Calculations with PBEsol in GPAW 26.7.0 were run on one candidate at a time to find which of 16 crystals of three elements had a mean nearest-neighbour distance of 1.886 Å, within 0.040 Å.

For each candidate, the mean atomic mass was known beforehand:

```
candidate         structure  mean atomic mass (u)
Li4GeO4                Cmcm                 18.27
PtRuS4                 Cmmm                 70.73
MgMnTe2                P3m1                 83.61
SiSn3O8                C2/m                 42.68
CaTiO3     cubic perovskite                 27.19
PbC3O8                 Immm                 30.94
CsLiSe2            P6_3/mmc                 74.45
CuAu2Sn3               R-3c                135.60
SiSn3C2                  Cm                 68.04
TaNbC2                  R3m                 74.47
Li2ZnIr               F-43m                 67.87
Sb2CS              P6_3/mmc                 71.90
Zr2HfC3              I4/mmm                 66.16
Li6ScPb                R-3m                 36.72
KFeSe2                 C2/c                 63.22
Zr3TiN4              I4/mmm                 47.20
```

The choice was guided by earlier results for crystals of three elements: in most of them, a higher mean atomic mass came with a larger mean nearest-neighbour distance.

Sb2CS was calculated first and gave 2.565 Å. Since the last result exceeded the target, CaTiO3 was tried next, as its mean atomic mass of 27.19 u was lower. It gave 2.084 Å. The result was above the target, so the next candidate had a lower mean atomic mass. This was Li4GeO4 (18.27 u), which gave 1.863 Å. This crystal was accepted as the one sought, which ended the search.